We wish to determine the biaxial strain in the (001) plane for which InP (zinc blende) has a maximum zone-centre phonon frequency without LO shift of 293.02 cm⁻¹, allowing a tolerance of 0.60 cm⁻¹. Each trial is a calculation with PBEsol, carried out in GPAW. The search is restricted to the settings at which runs can be performed, namely -1, 0, +1 and +2 %.

A first calculation at -1 % gives a value of 304.08 cm⁻¹.

The first run was made at the extreme setting, and the value obtained is too high. Only settings on one side remain, so 0 % is taken next. It gives 298.58 cm⁻¹.

Drawing a straight line through the two most recent points, we expect the target at roughly +1.0 %. The closest setting we can use is +1 %. It gives 295.95 cm⁻¹.

A straight line through the last two runs reaches the target at about +2.1 %. The nearest available setting is +2 %, which gives 293.01 cm⁻¹.

The result therefore meets the target within the tolerance. In total, four runs were needed.